# Matching a target effective electron mass within crystals of space group Pmm2

Which of 9 crystals of space group Pmm2 has an effective electron mass of 0.118 mₑ, within 0.020 mₑ? I calculate the effective electron mass one candidate at a time with r2SCAN in GPAW 26.7.0. I used structures that had already been relaxed with PBEsol. The table below lists the minimum direct gap of every candidate, taken from earlier calculations.

| candidate | minimum direct gap (eV) |
|---|---|
| Ga5InP6 | 1.78 |
| BaSrZr2O6 | 4.13 |
| Sr2NbBiO6 | 2.34 |
| B4SbAsP2 | 0.92 |
| BaZrHfPbO6 | 4.35 |
| Ga4SbAsP2 | 0.83 |
| GaIn3P4 | 1.25 |
| Al4SbAsP2 | 1.02 |
| BaZrSnPbO6 | 3.70 |

Earlier results for crystals of space group Pmm2 show that those with a larger minimum direct gap mostly have a larger effective electron mass. I use this to guide the choice.

1. The search begins with Al4SbAsP2, with an effective electron mass of 0.276 mₑ.
2. Too high. I pick Ga4SbAsP2, with a smaller minimum direct gap of 0.83 eV, and get 0.109 mₑ.

That puts it within the tolerance of the target, so this is the crystal sought, found after two runs.